Candidates from a set of 9 films that contain mercury are calculated in turn, with PBEsol in VASP 6.6.1, until one has an ionisation energy within 0.1 eV of 4.3 eV. The mean nearest-neighbour distance of each candidate is known from earlier calculations and is listed below.

| candidate | crystal structure | film | mean nearest-neighbour distance (Å) |
|---|---|---|---|
| Cd2HgS3(11-20) | P3m1 | 6.2 Å | 2.48 |
| ZnHgSe2(11-20) | R3m | 4.1 Å | 2.43 |
| Hg2AsI(11-20) | R3m | 4.5 Å | 2.60 |
| Hg5Te4S(100) | Imm2 | 4.5 Å | 2.64 |
| MgZnHgTe3(100) | Imm2 | 6.7 Å | 2.69 |
| TlHgSe(001) | – | 7 Å, Tl at the surface | 2.91 |
| HgS(110) | zinc blende | 8.4 Å | 2.48 |
| Hg5TeSe4(100) | I-4m2 | 6.6 Å | 2.63 |
| Zn2HgTe3(11-20) | P3m1 | 6.6 Å | 2.62 |

Previous results for films that contain mercury relate the two properties. Those with a larger mean nearest-neighbour distance mostly have a lower ionisation energy, and this directs the choice.

The first candidate is Hg5Te4S(100). Its ionisation energy comes out as 5.1 eV. This is too high, so a crystal with a larger mean nearest-neighbour distance is next: TlHgSe(001), with 2.91 Å. It gives 4.3 eV. The search is complete. This crystal is the one that was looked for.